The shear modulus of 10 crystals that contain gallium is calculated one by one with MACE-MPA-0+D3(BJ) (MACE) until one reaches 39.5 GPa within 3.0 GPa.

From earlier calculations, volume per atom is already available for each candidate:

```json
[
  {"candidate": "Ga3In9Te2Se9S", "structure": "P31m", "volume per atom (Å³)": 29.2},
  {"candidate": "Ga3In3TeSe5", "structure": "Cm", "volume per atom (Å³)": 28.0},
  {"candidate": "AlGaIn2O6", "structure": "P-6m2", "volume per atom (Å³)": 11.4},
  {"candidate": "GaB3PN3", "structure": "Pmm2", "volume per atom (Å³)": 12.0},
  {"candidate": "YAlGaN3", "structure": "P2_1", "volume per atom (Å³)": 12.7},
  {"candidate": "Ga3In9TeSe9S2", "structure": "P31m", "volume per atom (Å³)": 28.6},
  {"candidate": "YSc3GaN5", "structure": "R3m", "volume per atom (Å³)": 11.4},
  {"candidate": "ScGaIn2As4", "structure": "P3m1", "volume per atom (Å³)": 27.3},
  {"candidate": "Ga4Se3S", "structure": "P3m1", "volume per atom (Å³)": 24.2},
  {"candidate": "Ba2TaGaN4", "structure": "P4mm", "volume per atom (Å³)": 16.3}
]
```

Guide for the search: in earlier results for crystals that contain gallium, shear modulus mostly falls as volume per atom rises, a larger volume per atom going with a lower shear modulus.

1. First candidate: ScGaIn2As4. Shear modulus: 15.0 GPa.
2. To bring the result up, Ga4Se3S is calculated next, with a smaller volume per atom of 24.2 Å³. It gives 22.0 GPa.
3. From the last two results, linearly, target at volume per atom ≈ 16.4 Å³. Ba2TaGaN4 comes closest with 16.3 Å³ and gives 40.0 GPa.

That meets the target of 39.5 GPa, so this crystal is the one looked for. Stopped after three runs.